A search among crystals of space group R-3c for a wanted minimum direct gap

Among 9 crystals of space group R-3c, which one has a minimum direct gap of 2.512 eV, within 0.200 eV? To answer this, we calculate the minimum direct gap with LDA in VASP, one candidate after another. Before these calculations, all structures were relaxed with PBEsol. The table gives the mean atomic mass of each candidate. These values are known in advance.

```
candidate  mean atomic mass (u)
Al2O3                      20.4
MgCO3                      16.9
KBe2BO3F2                  17.1
NaNO3                      17.0
NiCO3                      23.7
LiBiO3                     52.8
Sc2O3                      27.6
LiNbO3                     29.6
MnCO3                      23.0
```

Among crystals of space group R-3c, a higher mean atomic mass mostly goes with a smaller minimum direct gap. We use this to guide the search.

1. The first candidate is Sc2O3. Its minimum direct gap comes out as 4.201 eV.
2. This is too high. The next candidate should have a higher mean atomic mass. We take LiNbO3, with a mean atomic mass of 29.6 u. It gives 2.614 eV.

This is the crystal we were looking for.